This section identifies a crystal among 11 crystals of space group Cm whose effective electron mass equals 0.350 mₑ within 0.030 mₑ. Each candidate is calculated in turn with r2SCAN in the unnamed code. Before computing these values, we optimize the structures with PBE.

Earlier calculations give the following values of band gap for the candidates.

| candidate | band gap (eV) |
|---|---|
| Al2SiGeO7 | 4.17 |
| Al5Sb2As2P | 1.28 |
| Si7Ge8Sn | 0.59 |
| Zn2Al3InO8 | 2.64 |
| Ga2SiGeO7 | 3.15 |
| Sc2SiGeO7 | 4.94 |
| MgZn3O4 | 1.68 |
| Al2GaAs3 | 1.49 |
| In2SiGeO7 | 2.86 |
| AlGa2In3N6 | 0.92 |
| Sc2Al3BN6 | 2.99 |

For crystals of space group Cm, a larger band gap mostly goes with a larger effective electron mass in earlier results. We use this trend to choose the next candidate.

The first candidate is Sc2SiGeO7, whose effective electron mass comes out at 2.299 mₑ.

The value exceeds the target. We therefore choose Si7Ge8Sn, whose band gap is smaller at 0.59 eV, and obtain 0.286 mₑ.

From a straight line through the two most recent results, the target corresponds to a band gap of about 0.73 eV. The closest remaining crystal is AlGa2In3N6 (0.92 eV), with a result of 0.113 mₑ.

The result for AlGa2In3N6 moves away from the target, against the rule of thumb, so the band gap is not all that counts. We continue the search. A larger band gap should raise the result, so we calculate Al2GaAs3, with 1.49 eV, and find 0.172 mₑ.

A straight line through the last two results puts the target at a band gap of about 3.21 eV. Of the remaining candidates, Ga2SiGeO7 comes closest (3.15 eV) and gives 0.332 mₑ.

With this result inside the tolerance, the search identifies this crystal and concludes after five runs.